The question is at which share of Si replaced by Ge the formation energy of ZrHfCo4Si4 (Cmmm) comes to −0.6377 eV/atom, within 0.0200 eV/atom. It was answered by calculations with WC using SIESTA. No settings other than 0, 25, 50, 75 and 100 % can be used in the calculations.

The first run, at 75 %, gave −0.5470 eV/atom. As the value was too high and the direction of change was not yet known, a second run was made at 100 %. It gave −0.4528 eV/atom. A linear estimate from the last two runs places the target near 51 %. The run was made at 50 %, the closest setting available, and gave −0.6398 eV/atom. As this falls within the tolerance, no further settings were examined.

A complete list of the runs, arranged in order of execution, is given in the following table.

```
share replaced (%)  formation energy (eV/atom)
75                                     −0.5470
100                                    −0.4528
50                                     −0.6398
```